## Screening crystals that contain arsenic by band gap: a guide for beginners

In this example we have 14 crystals that contain arsenic and want to find one whose band gap is 0.776 eV, within 0.060 eV. The band gap is calculated for one candidate at a time, using PBE+D4 in CP2K. The geometry of each crystal was taken from a previous relaxation, which used PBE as its method.

The table below gives the mean atomic mass of each candidate, a value we already know before the search begins.

```json
[
  {"candidate": "Al4SbAs2P", "structure": "Pmm2", "mean atomic mass (u)": 51},
  {"candidate": "AlAs", "structure": "zinc blende", "mean atomic mass (u)": 51},
  {"candidate": "In2SbAs", "structure": "Pmn2_1", "mean atomic mass (u)": 107},
  {"candidate": "Al2Ga5InAs8", "structure": "Cm", "mean atomic mass (u)": 70},
  {"candidate": "Al4InAs2P3", "structure": "Cm", "mean atomic mass (u)": 47},
  {"candidate": "In5Sb2As3", "structure": "Imm2", "mean atomic mass (u)": 104},
  {"candidate": "Al3Ga2InAs6", "structure": "P1", "mean atomic mass (u)": 65},
  {"candidate": "Al6SbAsP4", "structure": "Cm", "mean atomic mass (u)": 40},
  {"candidate": "Ga4In4As3P5", "structure": "Cm", "mean atomic mass (u)": 70},
  {"candidate": "InAs", "structure": "zinc blende", "mean atomic mass (u)": 95},
  {"candidate": "Al4Ga4As3P5", "structure": "Cm", "mean atomic mass (u)": 48},
  {"candidate": "AlAs", "structure": "wurtzite", "mean atomic mass (u)": 51},
  {"candidate": "AlGa3AsP3", "structure": "Cm", "mean atomic mass (u)": 50},
  {"candidate": "Ga5Sb2As3", "structure": "Imm2", "mean atomic mass (u)": 82}
]
```

Earlier results for crystals that contain arsenic show that those with a higher mean atomic mass mostly have a smaller band gap, and we can use this to guide our choice. The first candidate is Al3Ga2InAs6, and the calculation gives a band gap of 0.713 eV. That falls short of the target, so we move to a lower mean atomic mass and calculate Al4SbAs2P (51 u). The result is 0.767 eV. That is close enough to 0.776 eV, which makes this crystal the one we wanted. We needed two runs to find it.